Finding the biaxial strain in the (0001) plane that gives LaIr3SiGe (P6/mmm) the wanted volume per atom

This entry tracks the search for the biaxial strain in the (0001) plane that brings the volume per atom of LaIr3SiGe (P6/mmm) to 17.171 Å³, within 0.050 Å³, using PET-OMat-S calculations in UPET 0.3.1. Runs exist for -4.5, -3, -1.5 and 0 % and for no other settings.

The first run, at 0 %, gives 17.546 Å³.

So far the result is too high. We know that stretching a crystal usually gives it more volume, so the search moves to −1.5 %. That run gives 17.197 Å³. This is close enough to the target of 17.171 Å³, and the search ends after two runs.